This search seeks the pressure for which CaSe (rock salt) has a mean nearest-neighbour distance of 2.9153 Å, with a tolerance of 0.0030 Å. Each run is a PBEsol calculation performed in Quantum ESPRESSO 7.5. Within this study, a crystal can be evaluated at 0, 1, 2 and 4 GPa only.

At 0 GPa, the initial calculation yields 2.9337 Å. So far the value is too high. It is known that pressure usually brings the atoms closer together. The search therefore moves to 1 GPa, and the result is 2.9160 Å. This value satisfies the tolerance, and the search therefore ends.